Matching a target formation energy within a set of crystals that contain cobalt

Our target is a formation energy of -0.8564 eV/atom, within 0.0300 eV/atom, among 12 crystals that contain cobalt. Candidates are calculated one at a time with PBEsol in Quantum ESPRESSO 7.5. The mean nearest-neighbour distance of each candidate is known from earlier calculations and is listed below.

```
candidate           mean nearest-neighbour distance (Å)
MnCoNi3Pt3 (P-4m2)                                 2.55
CoNiIrSi6 (P3m1)                                   2.32
La2HfCoO6 (P4/mmm)                                 2.08
AlCoNiPt (P4mm)                                    2.47
MnCoSb4 (P2/m)                                     2.54
CoRuSi4 (P4/mmm)                                   2.32
Co2WMo (Cmmm)                                      2.60
MgCoNi2C (P4/mmm)                                  2.02
Co3Ni2Si10 (Immm)                                  2.28
MnCo (WC type)                                     2.40
ZrCo2Si2 (I4/mmm)                                  2.35
Co4NiSi10 (I4/m)                                   2.30
```

Among crystals that contain cobalt, a larger mean nearest-neighbour distance has mostly gone together with a higher formation energy in earlier results. This trend guides which candidate we try next.

Calculating MnCoSb4 first, we find a formation energy of -0.0958 eV/atom. Since the value is too high, the next candidate should have a smaller mean nearest-neighbour distance. We chose ZrCo2Si2, with 2.35 Å, and found -0.8724 eV/atom. This is within the tolerance of the target value, so this crystal is the one we were looking for, found after two runs.